# Search over pressure for a wanted volume per atom in KTaO3 (cubic perovskite)

At which pressure does the volume per atom of KTaO3 (cubic perovskite) reach 12.30 Å³, within 0.02 Å³? Answered by PET-OMAD-S calculations in UPET 0.3.1. The settings are limited to 0, 2, 4 and 6 GPa.

The first setting, 0 GPa, gives 12.66 Å³. The value is too high. Since pressure lowers the volume per atom, the next setting is 2 GPa, which gives 12.53 Å³. By a linear estimate the target lies at about 5.5 GPa. Next run at 6 GPa, the nearest setting: 12.29 Å³. That meets the target of 12.30 Å³ within tolerance after three runs. Search complete.